The question is at which strain along [001] under uniaxial stress the density of PbGeO3 (cubic perovskite) reaches 9.501 g/cm³, within 0.008 g/cm³. Calculations with PBEsol in GPAW answer it. Runs are available only at -2, -1, 0, +1 and +2 %.

The first setting is 0 %. It gives 9.583 g/cm³. So far the result is too high. Because stretching a crystal usually lowers its density, the search moved to +1 %. That run gave 9.544 g/cm³. The last two runs, joined by a straight line, point to about +2.1 %. The next run is at +2 %, the nearest setting. It gives 9.502 g/cm³. The target of 9.501 g/cm³ is reached within the tolerance. The search ends here after three runs.